Adjustment of pressure to reach a specified lattice parameter a for Si2GeC (P-6m2)

The pressure at which the lattice parameter a of Si2GeC (P-6m2) reaches 3.6355 Å, within 0.0020 Å, is determined from rVV10 calculations performed with the unnamed code. No settings other than 0, 1, 2 and 3 GPa were available for the calculations.

A value of 3.6249 Å results from the initial calculation at 3 GPa. 2 GPa was tried next, because the value so far was too low and pressure usually shortens the lattice parameters. It gave 3.6308 Å. Linear estimation based on the last two runs gives a setting of about 1.2 GPa. The run at 1 GPa, the closest available, results in 3.6383 Å. No setting meets the tolerance. The neighbouring settings 1 GPa and 2 GPa give results either side of the target of 3.6355 Å, but neither lies close enough. The nearer is 1 GPa, with 3.6383 Å, and a straight line between the two results reaches 3.6355 Å at about 1.4 GPa.

All runs described above are listed in the table below in the order in which they were performed.

| pressure (GPa) | a (Å) |
|---|---|
| 3 | 3.6249 |
| 2 | 3.6308 |
| 1 | 3.6383 |